Calculations with r2SCAN, performed in VASP 6.6.1, are used to determine the pressure at which TiAu (CsCl type) attains a density of 12.285 g/cm³, to within 0.030 g/cm³. The set of settings at which calculations were possible is limited to 0, 2.5, 5 and 7.5 GPa.

A first run is made at 2.5 GPa, giving 11.944 g/cm³. At this stage the result is too low. It is known that pressure raises the density, and the search therefore moves to 7.5 GPa. This setting gives 12.297 g/cm³.

The target is thus reached within the tolerance, and the search ends here. An interpolation between the runs places the exact value of 12.285 g/cm³ at approximately 7.33 GPa.